To identify, among 11 crystals that contain phosphorus, a crystal with a density of 3.570 g/cm³ to within 0.090 g/cm³, LDA calculations in CP2K 2026.2 are carried out for one candidate after another. The mean atomic mass is already known for every candidate and is listed in the following table.

| candidate | mean atomic mass (u) |
|---|---|
| Ga2InP3 (Cm) | 57.86 |
| Cd2PI (R3m) | 95.67 |
| Zn2Sn2Sb3P (C2) | 95.55 |
| AlGa2In3Sb4P2 (C2) | 88.32 |
| Al6Sb2AsP3 (P3m1) | 47.77 |
| InP (P4/nmm) | 72.90 |
| Ga3InAs2P2 (P3m1) | 66.97 |
| AlIn4Sb3P2 (R3m) | 91.35 |
| AlGa4InP6 (P3m1) | 50.54 |
| AlGa2In2As3P2 (Cm) | 68.28 |
| AlIn3SbAsP2 (Cm) | 78.76 |

For crystals that contain phosphorus, previous results indicate that the density tends to be higher when the mean atomic mass is higher. This tendency informs which candidate is tried.

The first candidate is Cd2PI, whose density comes out at 5.288 g/cm³. This is too high, so a crystal with a lower mean atomic mass is taken next: AlGa4InP6, whose mean atomic mass is 50.54 u. It gives 4.076 g/cm³. To lower the result, a candidate with a lower mean atomic mass is needed, and Al6Sb2AsP3 (47.77 u) is calculated next, giving 3.449 g/cm³. The results so far, read alongside the rule that has steered the search, suggest that the desired crystal should have a mean atomic mass between 47.77 u and 50.54 u. No untried candidate lies in this interval, so the search ends here after three runs, the closest result having been 3.449 g/cm³, for Al6Sb2AsP3.